The question was which of 13 crystals that contain potassium had a band gap of 6.88 eV, within 0.20 eV. I calculated the band gap for one candidate at a time with optB88-vdW in CP2K 2026.2. I used structures that had been relaxed beforehand with r2SCAN.

I already had the mean atomic mass for all candidates:

| candidate | structure | mean atomic mass (u) |
|---|---|---|
| K3Sb2Cl9 | P321 | 48.6 |
| K3AuSi3Ge | Pmn2_1 | 58.9 |
| Rb2KScF6 | Fm-3m | 36.9 |
| Rb2KAsF6 | Fm-3m | 39.9 |
| K3AuGe4 | Pmmn | 75.6 |
| Rb2KAlF6 | Fm-3m | 35.1 |
| K2TaNbO6 | Cm | 44.8 |
| CsKF2 | P4/mmm | 52.5 |
| KHgS | C2/m | 90.6 |
| K2SnPbF6 | P4/mmm | 51.8 |
| K6Au2Si3Ge5 | Pm | 67.2 |
| K2HN | R3m | 23.3 |
| Rb2KInF6 | Fm-3m | 43.9 |

Earlier results for crystals that contain potassium showed that those with a higher mean atomic mass mostly had a smaller band gap, so I used that to guide the choice. The first candidate was K3AuSi3Ge, and its band gap came out as 0.83 eV. Too low, so I moved to a lower mean atomic mass and tried Rb2KAlF6, whose mean atomic mass is 35.1 u. The result was 6.80 eV. That was within the tolerance of the target, so this crystal was the one I was looking for.